Ni4Pt (R-3m): biaxial strain in the (0001) plane required for a given mean nearest-neighbour distance

Task: find the biaxial strain in the (0001) plane at which the mean nearest-neighbour distance of Ni4Pt (R-3m) reaches 2.4831 Å, within 0.0006 Å. Calculations use EAM in LAMMPS. The available settings are limited to -2, -1, 0, +1 and +2 %, and no runs are possible in between.

Starting at 0 %, the result is 2.4897 Å. Status: the value is too high. It is known that stretching a crystal usually moves its atoms apart. Setting -1 % lies on the side this indicates, and its result is 2.4863 Å.

The last two runs, joined by a straight line, point to roughly -1.9 %. Run at -2 %: 2.4829 Å. This is within tolerance of the target, and the search ends.